Finding a crystal with a given change in volume per atom among point defects in crystals that contain oxygen

Calculations with PBEsol in VASP 6.6.1 are used to search 10 point defects in crystals that contain oxygen. The target is a change in volume per atom of -0.9 %, with a tolerance of 0.2 %. One candidate is calculated at a time. For each candidate, the distance to the site's neighbours has already been calculated. We collect these values here.

| candidate | crystal structure | defect | mean distance to neighbours (Å) |
|---|---|---|---|
| ZrHf3O8 | Amm2 | Ta-doped, cell of 24 atoms | 1.996 |
| In2O3 | R-3c | 25% Ce | 2.359 |
| WGe2SnO8 | Cmm2 | Ga-doped, cell of 24 atoms | 1.996 |
| ZrWCO | R3m | Hf-doped, cell of 28 atoms | 2.197 |
| MgZn2O3 | Cm | Cd-doped, cell of 36 atoms | 2.169 |
| NaFeO2 | C2/m | Co-doped, cell of 32 atoms | 1.949 |
| BaZrO3 | I4/mcm | N-doped, cell of 30 atoms | 2.158 |
| SrHfO3 | I4/mcm | P-doped, cell of 30 atoms | 2.470 |
| Al2O3 | C2/m | N-doped, cell of 30 atoms | 1.850 |
| Na2CaOF2 | P4/mmm | La-doped, +1% biaxial strain in the (001) plane, cell of 24 atoms | 2.355 |

Earlier results for point defects in crystals that contain oxygen show a pattern. Those with a larger distance to the site's neighbours mostly have a larger change in volume per atom. This guides the choice of candidates. The search starts with N-doped BaZrO3, which gives 0.6 %. The value is too high. A smaller distance to the site's neighbours is called for, so Ta-doped ZrHf3O8 comes next (1.996 Å). The result is -0.5 %. A straight line through the two latest results suggests a distance to the site's neighbours of about 1.937 Å. Since Co-doped NaFeO2 lies nearest, at 1.949 Å, it is calculated next. The value is -0.9 %. The search is complete after three runs. This is the crystal sought.